Determination of the strain along [001] under uniaxial stress that gives ZrHfO4 (P-4m2) a prescribed minimum optical phonon frequency

For ZrHfO4 (P-4m2), the strain along [001] under uniaxial stress is sought at which the minimum optical phonon frequency equals 114 cm⁻¹, within 1 cm⁻¹. Calculations with PBEsol, carried out in VASP 6.6.1, provide the answer. It should be understood that results can be obtained solely at -3, -2, -1 and 0 %.

The initial run is made at -1 %. It gives 106 cm⁻¹. The value falls short of the target. One run alone does not indicate the direction of change, so a further run follows at 0 %, giving 98 cm⁻¹. Drawing a straight line through the two most recent results, one expects the target at roughly -2.0 %. At -2 %, the nearest setting to this, the value is 113 cm⁻¹. The result is thus close enough to the target, and the search is complete after three runs.